Which thickness of a film with (110) faces gives MgTaN2 (P4/mmm) a mean nearest-neighbour distance of 2.1099 Å, within 0.0010 Å? We address this with PET-OMAD-S calculations in UPET 0.3.1. Calculations are available only at 4.4, 6.5, 8.7 and 10.9 Å.

We begin with 8.7 Å, which gives 2.1121 Å.

The result lies above the target. A second run at 6.5 Å is needed to find the direction. It yields 2.1095 Å.

It matches 2.1099 Å within the tolerance. The search ends after two runs.